## Minimum direct gap across crystals of space group P4/m: search for a target value

We search 10 crystals of space group P4/m for a minimum direct gap of 2.72 eV, within 0.09 eV, running PBE in VASP on a single candidate at each step.

Earlier calculations provide the following values of the mean nearest-neighbour distance for the candidates.

```
candidate  mean nearest-neighbour distance (Å)
Li2TaPO6                                  1.89
LiCu2SbI6                                 2.97
Tl2SnPbI6                                 3.28
KNa2SbI6                                  3.16
Na2SnPbI6                                 3.26
Sr2HfTiO6                                 2.13
Li2TaAsO6                                 1.97
Li2TaVO6                                  1.99
Li2TaSbO6                                 2.06
Sr2HfPbO6                                 2.20
```

Among crystals of space group P4/m, a larger mean nearest-neighbour distance mostly goes with a smaller minimum direct gap, according to earlier results. The search uses this to choose among the candidates.

First, we calculate Li2TaVO6 and obtain 1.03 eV.

Since the value is too low, the next choice is Li2TaPO6, with a smaller mean nearest-neighbour distance of 1.89 Å. The calculation returns 2.69 eV.

With this result, the crystal matches the target, and the search finishes.